Suppose we need the volume per atom of Al2AsP (P-4m2) to be 21.39 Å³, within 0.03 Å³. We find the biaxial strain in the (001) plane that achieves this by calculating with PBEsol in Quantum ESPRESSO at one setting after another. The available settings are -1, 0, +1 and +2 %. Any answer therefore has to be one of these values.

Our first calculation is at 0 %. The result is 21.62 Å³. The result so far is too high. Since stretching a crystal usually gives it more volume, the next setting should lie on the side that corrects this, so we ran -1 %, which gave 21.40 Å³. This meets the target within the tolerance, and the search stops here. All together, two runs were made.